Identifying a crystal of suitable volume per atom among crystals that contain lead

Among 12 crystals that contain lead, the aim is to find one whose volume per atom equals 28.06 Å³ to within 0.60 Å³. Candidates are calculated one after another with SevenNet-l3i5 in SevenNet. Each candidate's mean atomic mass is known in advance and appears in the following table.

```json
[
  {"candidate": "BaSn2PbO6", "structure": "Pmm2", "mean atomic mass (u)": 67.8},
  {"candidate": "LaAuPb", "structure": "P6_3mc", "mean atomic mass (u)": 181.0},
  {"candidate": "ZrTi2PbO6", "structure": "R32", "mean atomic mass (u)": 49.0},
  {"candidate": "PbS", "structure": "rock salt", "mean atomic mass (u)": 119.6},
  {"candidate": "Pb2TeO5", "structure": "C2/m", "mean atomic mass (u)": 77.7},
  {"candidate": "HfTi2Pb3O9", "structure": "P4/mmm", "mean atomic mass (u)": 69.3},
  {"candidate": "Si2Ge2PbC", "structure": "Imm2", "mean atomic mass (u)": 70.1},
  {"candidate": "HfTiPb2O6", "structure": "Pmm2", "mean atomic mass (u)": 73.7},
  {"candidate": "PbAs2O6", "structure": "P-31m", "mean atomic mass (u)": 50.3},
  {"candidate": "NiWPb2O6", "structure": "Fm-3m", "mean atomic mass (u)": 75.3},
  {"candidate": "TiSiPb2O6", "structure": "P4/mmm", "mean atomic mass (u)": 58.6},
  {"candidate": "BaSrHfPbO6", "structure": "F-43m", "mean atomic mass (u)": 70.7}
]
```

Earlier results for crystals that contain lead show that those with a higher mean atomic mass mostly have a larger volume per atom. This guides the choice of candidates.

The calculation for NiWPb2O6, taken first, yields 13.08 Å³. The result lies below the target. The search therefore moves to LaAuPb, whose mean atomic mass is higher at 181.0 u, and obtains 27.80 Å³. This crystal matches the target 28.06 Å³, so the search stops here after two runs.